We want the density of BaYCu2O5 (P4/mmm) to be 6.330 g/cm³, within 0.007 g/cm³. The question is which biaxial strain in the (001) plane gives this. Calculations with PBE in VASP 6.6.1 answer it. The allowed settings are -2.25, -1.5, -0.75 and 0 %. We cannot run a calculation at any other setting.

The first run is at 0 %. It gives 6.281 g/cm³. The value so far is too low. We know that stretching a crystal usually lowers its density. So the next setting is -1.5 %, on the side this points to. It gives 6.378 g/cm³.

A straight line through the last two runs reaches the target at about -0.76 %. The nearest setting available is -0.75 %. It gives 6.330 g/cm³. This meets the target of 6.330 g/cm³ within the tolerance. The search took three runs.

The table below lists all runs described above, in the order in which they were made.

```
strain (%)  density (g/cm³)
0                     6.281
-1.5                  6.378
-0.75                 6.330
```